# A survey of crystals of four elements for a prescribed band gap

The search covers 10 crystals of four elements, of which one with a band gap of 2.9 eV, to within 0.2 eV, is required. Each candidate is calculated individually with HSE06 in VASP. Relaxation of the crystal structures was carried out in advance with PBEsol.

For each candidate, the mean atomic mass is already available and is listed below.

| candidate | mean atomic mass (u) |
|---|---|
| Li3TaTe2Se2 (Cmm2) | 77 |
| Gd4BiSbO4 (P4/mmm) | 102 |
| Cs2NaYBr6 (Fm-3m) | 86 |
| Cr2AgBiO8 (I-4) | 46 |
| SnPb2TeS2 (C2/c) | 121 |
| BaCaZr2O6 (Amm2) | 46 |
| ScAlIn2N4 (R3m) | 45 |
| ZrHf6TiO16 (Amm2) | 61 |
| AlGa2In2Sb5 (P1) | 100 |
| Cs4NiPdAs4 (C2/m) | 100 |

The choice is guided by a trend in earlier results for crystals of four elements: those with a higher mean atomic mass mostly show a smaller band gap.

The first candidate is AlGa2In2Sb5, for which the band gap comes out as 0.9 eV. To raise the result, the search moves to a lower mean atomic mass, selecting Li3TaTe2Se2 (77 u). The value obtained is 2.8 eV. The search thus concludes with Li3TaTe2Se2, whose value of 2.8 eV meets the target.